For 13 bismuth-doped crystals, a change in volume per atom of 1.541 % is sought, within 0.100 %. One candidate at a time is calculated, using PBEsol in VASP.

Values of distance to the site's neighbours from earlier calculations are available for all candidates. They are shown here.

| candidate | crystal structure | defect | mean distance to neighbours (Å) |
|---|---|---|---|
| NiCuAgSn | F-43m | Bi-doped, cell of 32 atoms | 2.75 |
| Sr2ZrTiO6 | I4/m | Bi-doped, cell of 40 atoms | 2.18 |
| Te | P3_221 | Bi-doped, cell of 27 atoms | 3.02 |
| Al2CuAgTe4 | I-4 | Bi-doped, cell of 32 atoms | 2.70 |
| HfTi3C3N | R3m | Bi-doped, cell of 32 atoms | 2.37 |
| CdPbSe2 | R-3m | Bi-doped, cell of 28 atoms | 2.96 |
| SiGeSn2O8 | Cmmm | Bi-doped, cell of 24 atoms | 2.16 |
| La3FeO6 | R3 | Bi-doped, cell of 40 atoms | 2.35 |
| ZnCd2HgTe4 | P3m1 | Bi-doped, cell of 32 atoms | 2.77 |
| Mg3TeC | Pm-3m | Bi-doped, cell of 40 atoms | 3.13 |
| MgPb2 | P-6m2 | Bi-doped, cell of 24 atoms | 3.35 |
| Ba2SnO4 | I4/mmm | Bi-doped, cell of 35 atoms | 2.20 |
| SnPb4Te5 | R-3m | Bi-doped, cell of 30 atoms | 3.17 |

The choice is guided by earlier results for bismuth-doped crystals. In these, a larger distance to the site's neighbours mostly went with a smaller change in volume per atom.

The first choice is Bi-doped NiCuAgSn, with a result of 1.191 %. This is too low. So a crystal with a smaller distance to the site's neighbours is taken next: Bi-doped Al2CuAgTe4, with 2.70 Å. It gives 0.454 %. Against the rule of thumb, Bi-doped Al2CuAgTe4 led away from the target. Clearly, the distance to the site's neighbours does not decide everything. Further candidates are tried. To bring the value up, the next pick had a smaller distance to the site's neighbours. It was Bi-doped La3FeO6, whose distance to the site's neighbours was 2.35 Å, and the result was -0.414 %. For Bi-doped La3FeO6, the value moved the wrong way. The distance to the site's neighbours is therefore not the only factor. The search goes on. Since the value is too low, a smaller distance to the site's neighbours is looked for. Bi-doped Sr2ZrTiO6 (2.18 Å) is chosen and gives 1.560 %. The crystal sought has therefore been found.